## Looking through crystals of three elements for a suitable effective electron mass

This part looks for a crystal among 12 crystals of three elements whose effective electron mass is 0.43 mₑ, with a tolerance of 0.02 mₑ. Candidates are calculated one after the other with PBEsol, using ABINIT. For each candidate, the band gap has been calculated before, and the values are given in the table below.

```
candidate         structure  band gap (eV)
SrSnO3     cubic perovskite           1.28
MgCdSe2                P3m1           1.30
CsCdBr3    cubic perovskite           0.67
YAlO3                  Imma           4.37
Al2InP3                P3m1           1.16
CaHfO3     cubic perovskite           3.69
SnSiO4                   C2           3.02
Zn2HgTe3              I-4m2           0.39
GaAl3N4               P-43m           3.32
LiAgCl2                R-3m           2.45
SrHfO3     cubic perovskite           3.76
ZrGe2N4                 R3m           0.93
```

For crystals of three elements, previous calculations suggest that a larger band gap usually goes together with a larger effective electron mass. The search made use of this trend.

SrHfO3 is calculated first, with a result of 0.46 mₑ. The value is too high. The next choice is therefore CaHfO3, which has a smaller band gap of 3.69 eV, and its result is 0.49 mₑ. The result for CaHfO3 does not follow the rule of thumb and lies further from the target. This means that other things besides the band gap play a part, and the search goes on. Since the result is above the target, a crystal with a smaller band gap is chosen next. This is GaAl3N4, whose band gap is 3.32 eV, and it gives 0.44 mₑ. This result is close enough to the target of 0.43 mₑ, so the search ends with this crystal after three runs.